**Finding a crystal with a target minimum optical phonon frequency among crystals that contain indium**

Among 11 crystals that contain indium, I look for a minimum optical phonon frequency of 37.3 cm⁻¹ within 3.0 cm⁻¹. Each candidate is calculated in turn with PET-OMat-S in UPET. The table gives the bulk modulus of every candidate, as obtained in earlier calculations.

| candidate | structure | bulk modulus (GPa) |
|---|---|---|
| InB2AsP2 | I-4m2 | 103.97 |
| Al2GaInSb4 | Cm | 44.01 |
| AlGa4InAs6 | P3m1 | 57.30 |
| AlIn4P5 | R3m | 62.13 |
| Sc2Ga3InN6 | P31m | 140.13 |
| InPt5Pb | P4/mmm | 148.81 |
| Ga3In4AsP6 | R3m | 61.71 |
| Y4AlInN6 | P3m1 | 119.12 |
| In8SbAs2P5 | R3m | 50.96 |
| InCuSnBi | P3m1 | 38.54 |
| TiGa2InSb4 | Pmm2 | 40.96 |

Earlier results for crystals that contain indium show that those with a higher bulk modulus mostly have a higher minimum optical phonon frequency. I use this trend to guide the choice of the next candidate. For the first candidate, TiGa2InSb4, the calculation gives 26.3 cm⁻¹. With the result below the target, I move to AlGa4InAs6, whose bulk modulus of 57.30 GPa is higher. The calculation gives 33.1 cm⁻¹. A linear estimate from the last two points gives a bulk modulus of about 67.39 GPa. I therefore calculate AlIn4P5, with 62.13 GPa the closest remaining, and get 40.0 cm⁻¹. This crystal matches the target of 37.3 cm⁻¹ within the tolerance, so it is the one I was looking for. The search took three runs.